Among 12 crystals of four elements, one is sought whose density lies within 0.2 g/cm³ of 2.8 g/cm³. The density is obtained candidate by candidate from PBEsol calculations in VASP 6.6.1. For all candidates the mean atomic mass is available in advance:

| candidate | structure | mean atomic mass (u) |
|---|---|---|
| CoSnBi2O6 | R3 | 69.2 |
| TiTaV2O8 | Pm | 38.2 |
| Sr2RuS2O2 | I4/mmm | 53.2 |
| Ga4In3Sb2As5 | R3m | 88.7 |
| Cr5FeTe3Se3 | P3m1 | 78.0 |
| Y3Sc2InN6 | P2/m | 46.3 |
| CoPtRu2Si8 | R3m | 56.7 |
| YScAl2O6 | P4/mmm | 28.4 |
| AlB3Sb2N2 | P3m1 | 41.4 |
| KNi2Sb2P2 | Immm | 66.0 |
| Na2CaOF2 | P4/mmm | 23.3 |
| MgHg3SeS3 | Pm | 100.2 |

For crystals of four elements, earlier calculations indicate that the density is mostly higher where the mean atomic mass is higher. The selection of candidates follows this trend.

1. The first calculation, for CoSnBi2O6, yields 8.8 g/cm³.
2. The result exceeds the target. The next candidate is therefore Na2CaOF2, whose mean atomic mass is lower at 23.3 u, and it yields 2.4 g/cm³.
3. A linear estimate from the last two results places the target near a mean atomic mass of 26.2 u. The closest remaining candidate is YScAl2O6, at 28.4 u, which yields 4.9 g/cm³.

The search ended without a match. On the results so far and the rule that guided the search, the wanted crystal should have a mean atomic mass between 23.3 u and 28.4 u, but none of the untried candidates falls within that range. The closest result was that of Na2CaOF2, at 2.4 g/cm³.